The question addressed here is at which pressure the mean nearest-neighbour distance of Ga2TeS2 (I4_1md) reaches 2.3435 Å, within 0.0010 Å, and calculations with GPAW at the PBEsol level are used to answer it. Only the settings 0, 1, 2 and 4 GPa are accessible to the calculations, which restricts the comparison to these points.

Starting at 0 GPa, one obtains 2.3610 Å. The result so far was too high, and since pressure usually brings the atoms closer together, the next run used 1 GPa, which gave 2.3517 Å.

Linear estimation from the two most recent results places the target near 1.9 GPa. The closest setting on offer is 2 GPa, where the result is 2.3438 Å. With 2.3438 Å at 2 GPa, the target of 2.3435 Å is met after three runs.